**Search over pressure for a set density in RbGeI3 (cubic perovskite)**

The aim is to find the pressure at which the density of RbGeI3 (cubic perovskite) reaches 4.64 g/cm³, to within 0.02 g/cm³. Calculations with r2SCAN in the unnamed plane-wave code are used for this. The choice of setting is confined to 0, 0.5, 1, 1.5 and 2 GPa.

The first run, at 0 GPa, gives 4.29 g/cm³.

Current value: too low. As pressure raises the density, the search turns to 1 GPa, which returns 4.48 g/cm³.

Drawing a straight line through the last two results gives about 1.84 GPa, so the next run is at 2 GPa, the nearest setting. It gives 4.65 g/cm³.

That meets the target of 4.64 g/cm³ within the tolerance, and the search stops after three runs.